Target: a formation energy of −0.54 eV/atom, within 0.09 eV/atom. The candidates are 12 crystals that contain germanium. Their formation energy is calculated one by one with PBEsol in VASP. The table below shows the volume per atom for each candidate. These values come from earlier calculations.

```
candidate            volume per atom (Å³)
HfGeO4 (I4_1/a)                     10.20
ZrHf2GeS8 (R3m)                     18.40
SiGe2Sn (P-4m2)                     24.62
Ge4SnSe3S2 (R-3m)                   21.36
TiGe (rock salt)                    16.89
TiPdGe (P-62m)                      15.25
HfGeSn2O8 (I-4m2)                   12.21
TiGeO4 (C2)                         20.61
HfGeO4 (P4/mmm)                      9.94
Co3GeSnS2 (R-3m)                    14.00
In2Au3Pd2Ge3 (P2/m)                 18.54
CoPd3Si2Ge2 (Pm)                    14.34
```

The candidates are crystals that contain germanium. For such crystals that contain germanium, earlier results link a larger volume per atom with a higher formation energy in most cases. The choice relies on this link.

The search starts with TiPdGe. The result is −0.75 eV/atom. Too low. The next pick is TiGe, whose volume per atom is larger, at 16.89 Å³. The result is −0.53 eV/atom. It matches the target of −0.54 eV/atom. The search stops after two runs.